### Finding the biaxial strain in the (001) plane at which BiSb3Te3Se3 (R3m) reaches a target density

I looked for the biaxial strain in the (001) plane that brings the density of BiSb3Te3Se3 (R3m) to 6.771 g/cm³, within 0.010 g/cm³, using PBE+D3(BJ) in VASP and trying one setting after another. The settings open to us are 0, +0.8, +1.6 and +2.4 %, and no other values can be run.

At 0 %, the first calculation came out at 6.793 g/cm³.

The value so far was too high, and since stretching a crystal usually lowers its density, the next setting had to lie on the side that corrects this. I chose +0.8 %, which gave 6.745 g/cm³.

The search ended without a match. The target of 6.771 g/cm³ lies between the results for the neighbouring settings 0 % and +0.8 %, but neither comes within the tolerance. 0 % is the closer one, giving 6.793 g/cm³. Interpolating linearly between the two, the target would be reached at about +0.37 %.